A target transverse speed of sound among crystals that contain oxygen

MACE-MPA-0 calculations in MACE 0.3.16 are run on 10 crystals that contain oxygen, one at a time, until one shows a transverse speed of sound of 2.705 km/s within 0.080 km/s.

The mean atomic mass of each candidate is known in advance and given below.

| candidate | structure | mean atomic mass (u) |
|---|---|---|
| NbO | Pm-3m | 54.45 |
| Zn2SeO | P3m1 | 56.43 |
| Mg2Al3GaO8 | C2/m | 23.38 |
| Ca3ZnO4 | Cmmm | 31.20 |
| MgCdO2 | P4/mmm | 42.18 |
| Sr2LaIrO6 | R-3 | 60.24 |
| MgZrO3 | R-3 | 32.71 |
| ScInB2O6 | R32 | 27.74 |
| Ca2Zn3O5 | R3m | 35.63 |
| SrO | P6_3/mmc | 51.81 |

The choice follows a trend from earlier results for crystals that contain oxygen: where the mean atomic mass is higher, the transverse speed of sound is mostly lower.

For Ca3ZnO4, the first candidate, the calculated transverse speed of sound is 3.501 km/s.

This is too high, so the next candidate has a higher mean atomic mass: MgCdO2, at 42.18 u. It gives 3.299 km/s.

The last result is above the target, so SrO follows, whose mean atomic mass of 51.81 u is higher. It yields 2.662 km/s.

That matches the target of 2.705 km/s, and the search among the crystals stops here.